At which biaxial strain in the (001) plane does IrW (Pmma) have a product of resistivity and mean free path of 7.308 ×10⁻¹⁶ Ω m², within 0.030 ×10⁻¹⁶ Ω m²? We answer this question with r2SCAN calculations in the unnamed code. Only the settings -0.75, 0, +0.75 and +1.5 % are open to us for calculations.

We start at 0 % and obtain 7.394 ×10⁻¹⁶ Ω m². The value lies above the target. Since a single run does not tell us the direction, we try +0.75 % next and obtain 7.610 ×10⁻¹⁶ Ω m². We reverse the direction and run at -0.75 %, on the other side, which gives 7.301 ×10⁻¹⁶ Ω m². The search stops here, with three runs in total, because this value matches 7.308 ×10⁻¹⁶ Ω m² closely enough.